Which of 10 crystals with the rutile structure has a maximum zone-centre phonon frequency without LO shift of 750 cm⁻¹, within 10 cm⁻¹? We calculate the maximum zone-centre phonon frequency without LO shift for one candidate at a time with PET-OMat-S in UPET.

Earlier calculations provide the bulk modulus for all candidates, as listed here.

| candidate | bulk modulus (GPa) |
|---|---|
| FePb2 | 74.7 |
| GeO2 | 198.4 |
| TiO2 | 209.7 |
| RuO2 | 258.0 |
| CoF2 | 96.7 |
| NiF2 | 109.2 |
| NbO2 | 231.2 |
| HfO2 | 211.1 |
| ZrO2 | 194.9 |
| SiO2 | 265.5 |

The search relies on a rule for crystals with the rutile structure. From earlier results, those with a higher bulk modulus mostly show a higher maximum zone-centre phonon frequency without LO shift.

The first candidate is TiO2. Its maximum zone-centre phonon frequency without LO shift comes out as 768 cm⁻¹. The result is above the target. Next is GeO2, whose bulk modulus is lower, at 198.4 GPa. It gives 781 cm⁻¹. The result for GeO2 does not follow the rule of thumb. So bulk modulus does not explain everything. The search continues. As the value is too high, ZrO2 is calculated next, its bulk modulus being lower at 194.9 GPa. The result is 745 cm⁻¹. This crystal is the match. The search took three runs.